The goal is to find which of 15 crystals of space group Cm has a mean nearest-neighbour distance of 3.07 Å, within 0.04 Å. The mean nearest-neighbour distance is calculated with LDA in CP2K 2026.2, one candidate at a time. For all candidates, the mean atomic mass is already available. The following table lists it.

| candidate | mean atomic mass (u) |
|---|---|
| Ge7SnC4 | 56.26 |
| AlGaIn2N4 | 47.80 |
| Ga3In3Sb5As | 103.11 |
| GaAl3N4 | 25.84 |
| Bi5SbTe9 | 154.34 |
| Ge4SnSe5 | 80.41 |
| Cd3Hg2Te3S2 | 118.53 |
| Mg2CdHg2Te3S2 | 100.91 |
| In5BP6 | 64.23 |
| YScAl2N4 | 30.48 |
| AlGaIn3P5 | 59.60 |
| BiSbTe3 | 142.71 |
| Al4InSb5 | 83.15 |
| Sc2AlGaN4 | 30.33 |
| AlGaInSb3 | 96.13 |

Among crystals of space group Cm, a higher mean atomic mass mostly goes with a larger mean nearest-neighbour distance. This is known from earlier results. It helps us choose the next candidate.

1. The first crystal to be calculated is Ge4SnSe5. It gives 2.65 Å.
2. The last result is below the target. So I looked for a higher mean atomic mass. Cd3Hg2Te3S2 has a mean atomic mass of 118.53 u and gives 2.63 Å.
3. The result for Cd3Hg2Te3S2 moved away from the target, against the rule of thumb. So the mean atomic mass is not all that counts. The search continues. Since the value is too low, the search moves to a higher mean atomic mass. The next candidate is Bi5SbTe9, with 154.34 u. It gives 3.07 Å.

The result lies within the tolerance. This crystal is the answer, found after three runs.